## Finding the pressure that gives ZrRuPb2O6 (Fm-3m) a chosen mean nearest-neighbour distance

My aim was to find the pressure for which the mean nearest-neighbour distance of ZrRuPb2O6 (Fm-3m) comes to 2.161 Å with an accuracy of 0.001 Å. I did this with r2SCAN in the unnamed code. The settings available to me were 0, 2, 4 and 8 GPa, and no others.

For a starting point I chose 2 GPa. This gave 2.153 Å. The value so far was too low. Since pressure usually brings the atoms closer together, I moved to 0 GPa, which gave 2.160 Å. The result is within the tolerance, which ended the search after two runs.